Among 15 crystals that contain titanium, we are looking for a volume per atom of 11.05 Å³, within 0.20 Å³, calculating one candidate after another with PET-OMat-S in UPET 0.3.1. The mean atomic mass is already known for every candidate and is listed below.

```
candidate           mean atomic mass (u)
TiNbAl2Ru (I4mm)                   59.16
Ti4ZnSiC2 (P-6m2)                  38.62
Ti3MoSi3Ge (Pm)                    49.55
TiFeO3 (R-3)                       30.34
TiB (P4/mmm)                       29.34
ZrTi2WSi4 (Pm)                     60.39
TiCdBi2 (R-3m)                    144.56
Li2TiZnO4 (P-6m2)                  23.89
Hf2TiNbO8 (C2/m)                   52.15
TiMo2Si6 (C222)                    45.36
TiAl (Pmmm)                        37.42
Ti2Ta2Si3Ge (Pmm2)                 76.81
Ti3NbMn4 (Pmmm)                    57.03
TiWAs2 (Imm2)                      95.39
Ti2Al2Cu (R3m)                     42.65
```

Among crystals that contain titanium, a higher mean atomic mass has mostly gone with a larger volume per atom in earlier results, so that is our guide here.

Starting with Li2TiZnO4, we get a volume per atom of 10.80 Å³. That is too low, so we moved to a crystal with a higher mean atomic mass: TiB, at 29.34 u. It gives 10.68 Å³. With TiB, the value went the wrong way. So the mean atomic mass is only part of the picture, and we continue. Since we fell short, the next candidate is TiAl, whose mean atomic mass is higher at 37.42 u. It comes out at 16.67 Å³. The straight line through the last two results reaches the target at a mean atomic mass of about 29.84 u, so TiFeO3, with 30.34 u, is next. It comes out at 10.92 Å³. This is the one we were looking for, found after four runs.